For LiCl (rock salt), the share of Li replaced by Na is sought at which an electronic permittivity of 2.68 is obtained, with a tolerance of 0.02. All runs were carried out with BLYP in VASP 6.6.1. The crystal structures were relaxed beforehand with PBEsol. Runs are possible at 0, 25, 50, 75 and 100 % only, and no other settings were considered.

A first run at 75 % gives 2.57. A second run is required because the first value lies below the target and a single point does not indicate the direction. At 25 %, 2.79 is obtained. The last two runs define a straight line that meets the target near 50 %. The closest setting that can be used is 50 %, which gives 2.67. At 50 %, the value of 2.67 meets the target of 2.68, after three runs in total.